The target is a mean nearest-neighbour distance of 2.4978 Å for Al2Ga4Sb3P3 (P-4m2), with a tolerance of 0.0009 Å. The setting varied is the strain along [110] under uniaxial stress. Each run uses PBE in VASP 6.6.1. The set of possible settings was limited to -2.4, -1.2, 0, +1.2 and +2.4 %.

The first run, at -2.4 %, gives 2.4859 Å.

The value obtained so far is too low. Since stretching a crystal usually moves its atoms apart, the search moves to 0 %. This run gives 2.4937 Å.

Fitting a straight line to the last two runs points to about +1.3 %. We take +1.2 % as the nearest option. The result is 2.4982 Å.

This is close enough to the target value of 2.4978 Å. The search therefore ends.